The search determines the thickness of a film with (110) faces at which the mean nearest-neighbour distance of ZnCN2 (I-42d) reaches 1.3938 Å to within 0.0006 Å, using r2SCAN calculations in the unnamed code. The computed data cover only the settings 6.2, 9.3, 12.4 and 15.5 Å.

Initially, at 6.2 Å, the value is 1.3889 Å. With the first run at the end of the range already too low, the remaining candidates lie on one side. Of these, 9.3 Å comes next and gives 1.3937 Å. The target of 1.3938 Å is thus met within the tolerance.